The effective electron mass across crystals that contain calcium: finding a match to a target

Using WC in SIESTA, we calculate the effective electron mass of 13 crystals that contain calcium one at a time until one comes to 0.677 mₑ, within 0.010 mₑ.

The following table collects the band gap of the candidates, as found in earlier calculations.

| candidate | structure | band gap (eV) |
|---|---|---|
| CaZn3O4 | Amm2 | 1.32 |
| RbKCa2F6 | Fm-3m | 6.51 |
| CaZnO2 | Pmmn | 2.58 |
| CaMgAsI | Pmm2 | 1.12 |
| CaZnSO | Pmm2 | 1.88 |
| CaMgNF | I-4m2 | 0.70 |
| Ca3SiS | P3m1 | 0.77 |
| CaCdPF | P4/nmm | 1.33 |
| CaZnS2 | Pmmn | 2.27 |
| SrCaZr2O6 | Cmmm | 3.17 |
| BaCa3Cl4F4 | I4mm | 5.63 |
| Ca2Zn2SO3 | Pmm2 | 1.35 |
| CaF2 | fluorite | 7.29 |

The choice is guided by what earlier results show for crystals that contain calcium, namely that a larger band gap mostly comes with a larger effective electron mass. Our first choice is SrCaZr2O6. Its effective electron mass is 0.517 mₑ. To bring the value up, we pick BaCa3Cl4F4, whose band gap of 5.63 eV is larger. This yields 0.682 mₑ. The search is therefore over: this crystal meets the requirement.